Which of the crystals that contain gallium has the wanted net spin moment per atom

Using PBE+U in VASP, candidates among 13 crystals that contain gallium are calculated one by one until one has a net spin moment per atom within 0.1 μB of 3.1 μB. Given data: the volume per atom of every candidate, taken from earlier calculations.

| candidate | volume per atom (Å³) |
|---|---|
| EuGa4Pt4 (P6_3/mmc) | 19.1 |
| Eu3GaCo3 (Cmcm) | 21.9 |
| Gd5Al2Ga (I4/mcm) | 27.4 |
| Eu4Ga8In8Cu3 (P4/mmm) | 22.6 |
| CsMnGaO4 (Imm2) | 19.3 |
| Ga2FeP3O12 (C2) | 14.0 |
| Ga6Ni2B4O17 (Cm) | 12.4 |
| Gd3GaSb3 (Cmce) | 29.0 |
| LiCr2Ga3O8 (R3m) | 10.7 |
| Gd3Ga2Au6 (Im-3m) | 21.9 |
| Li4Mn3GaO8 (C2) | 9.5 |
| CaCr2Ga2O7 (C2/c) | 14.4 |
| Mn2Ga2Sb2O9 (Pbam) | 14.0 |

For crystals that contain gallium, earlier results suggest that a larger volume per atom mostly comes with a larger net spin moment per atom. The candidates are picked with this in mind.

Candidate one, Eu4Ga8In8Cu3, has a net spin moment per atom of 0.0 μB. To bring the value up, Gd3GaSb3 is taken next, since its volume per atom is larger (29.0 Å³). The result is 3.1 μB. Result: Gd3GaSb3 has the sought value, 3.1 μB, found after two runs.